**Target minimum direct gap among crystals with the rutile structure**

Target: a minimum direct gap of 4.7 eV within 0.2 eV, among 10 crystals with the rutile structure. Each candidate is calculated in turn with HSE06@PBE in GPAW. All calculations use structures relaxed earlier with r2SCAN. The table gives the mean atomic mass, already known, for every candidate.

| candidate | mean atomic mass (u) |
|---|---|
| MgCl2 | 32 |
| PbCl2 | 93 |
| MgF2 | 21 |
| PbBr2 | 122 |
| CaI2 | 98 |
| CdF2 | 50 |
| ZnF2 | 34 |
| CdCl2 | 61 |
| CaBr2 | 67 |
| CaF2 | 26 |

Earlier results for crystals with the rutile structure show that a higher mean atomic mass mostly goes with a smaller minimum direct gap. This guides the choice among the candidates.

First candidate: ZnF2, giving 6.1 eV.

This is too high, so a crystal with a higher mean atomic mass comes next: CdCl2, with 61 u. It gives 3.8 eV.

By a straight line through the last two results, the target lies at a mean atomic mass of about 50 u. CdF2 (50 u) is nearest and yields 4.8 eV.

The value falls inside the tolerance, so the search stops with this crystal.